In this example, runs with CHGNet 0.3.0 in the chgnet package are made at different settings of pressure until the density of MgZnAl4O8 (F-43m) lies within 0.020 g/cm³ of 4.167 g/cm³. Runs can be carried out at 0, 5, 10 and 20 GPa, and at no other setting.

Starting at 0 GPa, the calculation gives 3.964 g/cm³. Result so far: too low. Physical basis for the next step: pressure raises the density. Next setting: 5 GPa, giving 4.066 g/cm³. The last two results, joined by a straight line, meet the target at about 10.0 GPa. At 10 GPa, the available setting closest to this, the result is 4.159 g/cm³. The target is reached within the tolerance after three runs, and the search ends here.

The table below lists all runs described above, in the order in which they were made.

| pressure (GPa) | density (g/cm³) |
|---|---|
| 0 | 3.964 |
| 5 | 4.066 |
| 10 | 4.159 |